The question here is at which biaxial strain in the (001) plane the mean nearest-neighbour distance of ScInN2 (C2/m) reaches 2.263 Å, within 0.002 Å, and calculations with PET-MAD-S 1.6 in UPET 0.3.1 are used to answer it. Only the settings -2.25, -1.5, -0.75 and 0 % are open to calculation, which means that the value in question has to be located within this fixed set.

The search opens with a run at -0.75 %, which gives 2.253 Å. It is known that stretching a crystal usually moves its atoms apart. With the current value too low, this fixes the side on which the search must continue, and the run with 0 % returned 2.262 Å. The result falls within the tolerance of the target, and the search is complete after two runs.